Crystals with the wurtzite structure: screening for a given effective electron mass

Among 13 crystals with the wurtzite structure, I wanted one with an effective electron mass of 0.352 mₑ, to within 0.010 mₑ. The effective electron mass was calculated with r2SCAN in VASP 6.6.1 for one candidate at a time.

Earlier calculations already give the minimum direct gap for all candidates. Here they are:

```json
[
  {"candidate": "ZnO", "minimum direct gap (eV)": 1.2},
  {"candidate": "AuCl", "minimum direct gap (eV)": 0.5},
  {"candidate": "MgS", "minimum direct gap (eV)": 4.2},
  {"candidate": "BN", "minimum direct gap (eV)": 9.0},
  {"candidate": "BP", "minimum direct gap (eV)": 2.9},
  {"candidate": "CdSe", "minimum direct gap (eV)": 1.1},
  {"candidate": "CdTe", "minimum direct gap (eV)": 1.2},
  {"candidate": "LiCl", "minimum direct gap (eV)": 6.8},
  {"candidate": "GaN", "minimum direct gap (eV)": 2.3},
  {"candidate": "ZnSe", "minimum direct gap (eV)": 1.9},
  {"candidate": "SiC", "minimum direct gap (eV)": 4.5},
  {"candidate": "CuCl", "minimum direct gap (eV)": 1.0},
  {"candidate": "InP", "minimum direct gap (eV)": 1.1}
]
```

The choice follows a trend seen earlier among crystals with the wurtzite structure, where a larger minimum direct gap mostly goes with a larger effective electron mass.

The search starts at CdSe, whose effective electron mass is 0.097 mₑ. That is too low, so next is a crystal with a larger minimum direct gap: LiCl, with 6.8 eV. It gives 0.533 mₑ. The linear estimate from the last two points gives a minimum direct gap of about 4.4 eV. Of the remaining crystals, SiC comes closest at 4.5 eV, with 0.351 mₑ. This is the crystal I was looking for, so the search ends here.